At which share of Ni replaced by Ru does the mean nearest-neighbour distance of NiSi2 (fluorite) reach 2.40 Å, within 0.01 Å? Calculations with SevenNet-0 in SevenNet answer this. The available settings are limited to 0, 50, 75 and 100 %.

The first run, at 0 %, gives 2.35 Å. The result of the first run, made at an end of the range, is too low. Only settings on one side are left, and 50 % comes next, giving 2.39 Å. This is within the tolerance. The search is complete after two runs.